Task: among 9 chlorine-doped crystals, find one with a change in volume per atom of 1.35 %, within 0.20 %. I compute one candidate at a time, using PBEsol in VASP.

From previous calculations, the candidates have the following distances to the site's neighbours:

```
candidate    crystal structure                      defect  mean distance to neighbours (Å)
SrLi2Nb2O7                Cmcm  Cl-doped, cell of 24 atoms                           2.4804
Zn2Hg2SeS3                P3m1  Cl-doped, cell of 32 atoms                           2.8345
AlAgO2                P6_3/mmc  Cl-doped, cell of 32 atoms                           2.3236
VAg3Se3S                   R3m  Cl-doped, cell of 32 atoms                           2.6200
MgTe                  wurtzite  Cl-doped, cell of 36 atoms                           2.6762
Li3NbS4                  P-43m  Cl-doped, cell of 32 atoms                           2.6264
Zn3CdTe2Se2                 Pm  Cl-doped, cell of 32 atoms                           2.6962
Nb4Ag2O11                  R3c  Cl-doped, cell of 34 atoms                           2.5795
ZrHfSi2O8                  I-4  Cl-doped, cell of 24 atoms                           2.2606
```

Among chlorine-doped crystals, a larger distance to the site's neighbours has mostly gone with a smaller change in volume per atom in earlier results. This guides my choice.

Starting with Cl-doped Nb4Ag2O11: 3.63 %.

That is above the target. Next is Cl-doped Zn3CdTe2Se2, with a larger distance to the site's neighbours of 2.6962 Å. Result: 1.36 %.

This crystal fits, which ends the search.